Question: at which biaxial strain in the (001) plane does the band gap of SrTiO3 (I4/mcm) reach 2.665 eV, within 0.010 eV? I answer it with LAK calculations in VASP 6.6.1. I did not relax the structures with the method used for these numbers. They were relaxed with PBEsol first. I can only run the calculations at -3, -2, -1 and 0 %.

Run 1, at 0 %, gives 2.585 eV. My first run was at one end of the range of settings, and its value came out too low. That leaves only settings on one side, so I ran -2 % next. It gives 2.743 eV. The linear estimate from the last two runs is about -1.0 %. Nearest setting available: -1 %. Result: 2.662 eV. That is inside the tolerance, and I need no further runs.

Below is each run from the steps above, kept in the order I carried them out.

| strain (%) | band gap (eV) |
|---|---|
| 0 | 2.585 |
| -2 | 2.743 |
| -1 | 2.662 |